Finding which of the 12 crystals of space group Cm has a maximum zone-centre phonon frequency without LO shift of 272.60 cm⁻¹, within 20.00 cm⁻¹, meant calculating the candidates one after the other, which I did with SevenNet-l3i5+D3(BJ) in SevenNet 0.13.0. The following table gives the volume per atom of all the candidates, as found in earlier calculations.

| candidate | volume per atom (Å³) |
|---|---|
| SnSiO3 | 12.7 |
| MgSn5O6 | 17.5 |
| NaLi7O4 | 8.6 |
| MgZn3Se4 | 23.6 |
| Mg7HgSe2S6 | 23.6 |
| AlInO3 | 11.2 |
| AlInS3 | 20.7 |
| Mg3Cd3Se2S4 | 19.6 |
| Sc3AlIn2N6 | 11.4 |
| HfSn2Se5S | 25.0 |
| BiSb5Te7Se2 | 30.7 |
| AlInSe3 | 24.1 |

Since earlier results for crystals of space group Cm show that a larger volume per atom mostly comes with a lower maximum zone-centre phonon frequency without LO shift, I let this guide the choice.

1. The first candidate was MgZn3Se4, with a maximum zone-centre phonon frequency without LO shift of 304.33 cm⁻¹.
2. This was too high, which called for a larger volume per atom. I chose HfSn2Se5S at 25.0 Å³, and the result was 287.18 cm⁻¹.

That matches 272.60 cm⁻¹, so this crystal is the one the search was after.